### Tuning the density of GeSn5 (P3m1) by strain along [0001] under uniaxial stress

To find the strain along [0001] under uniaxial stress at which the density of GeSn5 (P3m1) comes to 5.743 g/cm³ within 0.006 g/cm³, we ran PBEsol calculations in VASP. Runs were only possible at -4.5, -3, -1.5 and 0 %.

The search began at 0 %. The result was 5.622 g/cm³. Because stretching a crystal usually lowers its density and the last result was too low, the next setting followed directly: -3 %. Its run gave 5.707 g/cm³. From a linear estimate through the last two runs, the target lay at about -4.3 %. We ran the nearest available setting, -4.5 %, and got 5.745 g/cm³. With that, the target was met and the search was closed.